Which of the crystals that contain zirconium has the maximum zone-centre phonon frequency without LO shift we are after

Which of the 16 crystals that contain zirconium has a maximum zone-centre phonon frequency without LO shift of 226.7 cm⁻¹, give or take 20.0 cm⁻¹? I checked one candidate at a time with SevenNet-0 calculations in SevenNet.

Earlier calculations already give the bulk modulus of every candidate, listed below.

```
candidate   structure  bulk modulus (GPa)
Zr4CN3           C2/m              238.27
ZrHfPb2O6         R3m              121.08
ZrSi3Ge2N8         C2              162.77
ZrTaCl6         Fm-3m               34.21
Zr3WSi2Ge2         Pm              155.48
ZrMnAlCo        F-43m              133.99
ZrSi2C3          P3m1              192.87
ZrTi2MoSi8       C222              148.17
Zr2SiN4            Cc              150.37
Zr6ZnCu          Pm-3               93.12
ZrHfSnO6         P3m1              210.55
Sr2ZrPbO6        P4mm              104.45
Lu2Zr2O7        Fd-3m              174.03
ZrZnCu2Se4      I-42m               54.73
Zr6Al2CO         C2/m              134.55
Zr2TaC       P6_3/mmc              152.19
```

Earlier results for crystals that contain zirconium show that those with a higher bulk modulus mostly have a higher maximum zone-centre phonon frequency without LO shift as well, so I used that to guide the choice.

First up was Sr2ZrPbO6, with a result of 702.2 cm⁻¹. Since the result was too high, I moved to a crystal with a lower bulk modulus, ZrZnCu2Se4 (54.73 GPa), and got 234.2 cm⁻¹. So the answer is ZrZnCu2Se4, at 234.2 cm⁻¹. It took two runs.